**Finding the biaxial strain in the (0001) plane that gives Al4InN5 (R-3m) the mean nearest-neighbour distance we want**

The question was at which biaxial strain in the (0001) plane the mean nearest-neighbour distance of Al4InN5 (R-3m) reaches 2.048 Å, within 0.001 Å. I answered it with PBEsol calculations in VASP 6.6.1. For the setting itself, the options are limited to -2.25, -1.5, -0.75 and 0 %.

The run at -2.25 % came first, with 2.039 Å.

With the current value too low, and given that stretching a crystal usually moves its atoms apart, the sensible next step was -1.5 %. It produced 2.048 Å. With that, the target of 2.048 Å is met within the tolerance, and the search is done.